Target formation energy within a set of crystals that contain indium

Among 14 crystals that contain indium, one is sought whose formation energy equals -0.3448 eV/atom to within 0.0300 eV/atom. Calculations with PBEsol in VASP are made for a single candidate at a time.

The candidates, with their previously known mean atomic masses, are these:

\begin{tabular}{lrr}
\hline
candidate & structure & mean atomic mass (u) \\
\hline
Al3Ga2InAs5P & Cm & 61.7 \\
GaInHgS4 & P2 & 73.3 \\
YIn5N6 & P31m & 62.3 \\
In4CdP4S & R3m & 72.8 \\
Y3AlGaIn3N8 & C222 & 51.2 \\
In3Ag6Au5 & P3m1 & 141.2 \\
In3Ag3SnSb & Pmm2 & 113.6 \\
ScIn4SbAs5N & P3m1 & 84.6 \\
AlInHgTe2S2 & C2 & 94.5 \\
AlIn4N5 & I4/mmm & 55.6 \\
GaInSb2 & P4/mmm & 107.0 \\
Na3In2CoO6 & C2/m & 37.8 \\
Al3In2As3P2 & R3m & 59.7 \\
In2Ag3Au3 & Pmm2 & 143.0 \\
\hline
\end{tabular}

Among crystals that contain indium, a higher mean atomic mass has mostly gone with a higher formation energy in earlier results. This trend is used to choose which candidate to try.

A first calculation, for YIn5N6, returns -0.2898 eV/atom. This is too high, so a crystal with a lower mean atomic mass comes next: Al3In2As3P2, whose mean atomic mass is 59.7 u. It gives -0.3483 eV/atom. That matches the target of -0.3448 eV/atom to within tolerance, so this crystal is the one sought, found after two runs.